This section searches 14 crystals of space group Immm for a crystal with a maximum zone-centre phonon frequency without LO shift of 290 cm⁻¹, to within 20 cm⁻¹. Each candidate in turn is calculated in UPET 0.3.1 with PET-MAD-S 1.6. Earlier calculations give the mean nearest-neighbour distance of each candidate, as listed in the following table.

| candidate | mean nearest-neighbour distance (Å) |
|---|---|
| Ba2SrS3 | 3.1061 |
| Ta2NbC3 | 2.2205 |
| TiNbSi2 | 2.5795 |
| Hf3CN2 | 2.2715 |
| Al2GaN3 | 2.0220 |
| HfTi2N3 | 2.1380 |
| HfTi4N5 | 2.1240 |
| Ti4VN5 | 2.0958 |
| AlRu3 | 2.5200 |
| Pb3SeS2 | 2.9926 |
| Hg2PbTeSe2 | 2.8566 |
| GaIn2S3 | 2.7318 |
| Ge3Se2S | 2.7593 |
| Na2Au3 | 2.8298 |

In the search that follows, one guide is the trend seen earlier for crystals of space group Immm: where the mean nearest-neighbour distance is larger, the maximum zone-centre phonon frequency without LO shift is mostly lower. The first candidate is HfTi2N3, whose maximum zone-centre phonon frequency without LO shift comes out at 561 cm⁻¹. Since the value exceeds the target, the search moves to GaIn2S3, whose mean nearest-neighbour distance of 2.7318 Å is larger. Its result is 214 cm⁻¹. Fitting a straight line to the last two results gives about 2.6017 Å as the mean nearest-neighbour distance for the target. With 2.5795 Å, TiNbSi2 is the nearest candidate left, and it comes out at 375 cm⁻¹. In this case the search yields no crystal that meets the requirement. According to the calculations and the rule that directed the choice of candidates, the mean nearest-neighbour distance sought lies between 2.5795 Å and 2.7318 Å. None of the untried crystals has a value there. The closest of the results, 214 cm⁻¹, was obtained for GaIn2S3 in the course of three runs.